Problem: find the share of Ti replaced by Hf for which the density of ZrTi3O8 (C222) equals 5.31 g/cm³ within a tolerance of 0.20 g/cm³. Calculations use MACE-MPA-0 in MACE 0.3.16. Consider only 0, 33.3, 66.7 and 100 %, since runs at any other setting are not possible here.

At 100 %, the calculation yields 7.23 g/cm³. The first value is too high, and it was obtained at an end of the range. Only one direction is left. Setting 66.7 % gives 6.25 g/cm³. From the last two runs, a linear estimate gives 35 %. The run at the nearest setting, 33.3 %, yields 5.18 g/cm³. The result is within the tolerance of the target value, so no further run is needed. The search took three runs.